Here the task is to pick, out of 13 crystals with the cubic perovskite structure, one whose transverse speed of sound is 3.590 km/s, within 0.100 km/s. Each candidate is run separately with PBE in VASP 6.6.1. For all candidates, the mean atomic mass is known beforehand:

| candidate | mean atomic mass (u) |
|---|---|
| AlInO3 | 37.96 |
| BaTiO3 | 46.64 |
| BaSnO3 | 60.81 |
| GeSiO3 | 29.74 |
| TlHgCl3 | 102.26 |
| BaTaO3 | 73.26 |
| TaZnO3 | 58.87 |
| CaTaO3 | 53.80 |
| CsBaI3 | 130.19 |
| NaNbO3 | 32.78 |
| BaNbO3 | 55.65 |
| TaHgO3 | 85.91 |
| TaCdO3 | 68.27 |

For crystals with the cubic perovskite structure, earlier results suggest that a higher mean atomic mass usually comes with a lower transverse speed of sound, so the choice follows that trend.

The first candidate is NaNbO3, and its transverse speed of sound comes out as 4.893 km/s. To bring the value down, BaSnO3 is next, as its mean atomic mass is higher (60.81 u). The result is 3.598 km/s. This crystal matches 3.590 km/s within tolerance, which ends the search.